The exercise asked which of 12 films that contain oxygen had an electron affinity of 3.994 eV, within 0.080 eV. The electron affinity was calculated with r2SCAN in the unnamed plane-wave code, one candidate at a time.

Earlier calculations had given the band gap for every candidate. These values are collected in the following table.

```
candidate         crystal structure                    film  band gap (eV)
MgVO3(110)                     Cmcm                   9.3 Å            1.4
Bi2SO2(001)                    Pnnm                   9.5 Å            0.8
ZnSnO3(001)                    C2/m                  17.6 Å            2.0
ZnCdO2(110)                  P4/mmm                   6.9 Å            0.3
ScTaO4(010)                    C2/c                  10.8 Å            4.2
HfTiO4(001)                    P2/c                  10.2 Å            3.2
BaSr2MgO4(11-20)                  –  8 Å, Mg at the surface            2.1
BaSb2O6(11-20)                P-31m                  10.8 Å            3.0
PbSO3(010)                   P2_1/m                   5.3 Å            3.8
InGaZnO4(11-20)                 R3m                   5.0 Å            1.6
CaRu2O6(11-20)                P-31m                   5.2 Å            0.3
KAg2AsO4(100)                 I-42m                  14.7 Å            0.9
```

For films that contain oxygen, earlier results indicated that a larger band gap mostly went with a smaller electron affinity. We used this to choose among the candidates.

We began with MgVO3(110) and obtained 3.113 eV. The value lay below the target, so the search moved to a smaller band gap. For ZnCdO2(110), with 0.3 eV, the calculation gave 4.388 eV. Drawing a straight line through the last two results, we estimated that the target lay at a band gap of about 0.6 eV. The closest remaining candidate was Bi2SO2(001) (0.8 eV), which gave 4.030 eV. The result was within the tolerance of the target, which identified this crystal as the one sought.